This part looks for the biaxial strain in the (0001) plane that gives Al10CoMo (R-3) a mean nearest-neighbour distance of 2.6854 Å, within 0.0006 Å. All runs use PET-OMat-S in UPET. The settings we can compute are limited to 0, +0.8, +1.6 and +2.4 %.

We start at 0 %, which gives 2.6919 Å. A first run at the outermost setting gave a value that was too high. The only way to go from there is toward the other end, so we tried +1.6 % next and got 2.6853 Å. With that, the result is within the tolerance and the search is done.